For SrSnBi2 (I4/mmm), we look for the strain along [110] under uniaxial stress that brings the uniaxial stress to 0.54 GPa, to within 0.07 GPa, using PET-OMAD-S calculations in UPET 0.3.1. The available settings are limited to -1.6, -0.8, +0.8 and +1.6 %.

At -1.6 %, the first result is -0.92 GPa.

The current value is too low. It is known that more stretching needs more tensile stress, so +0.8 % is the sensible next setting. It gives 0.37 GPa.

The result moved toward the target without reaching it, so +1.6 % comes next. It gives 0.70 GPa.

Between +0.8 % and +1.6 %, two adjacent settings, the result passes 0.54 GPa, yet neither one lands within tolerance. The nearest is +1.6 %, giving 0.70 GPa. A linear estimate places the crossing near +1.21 %.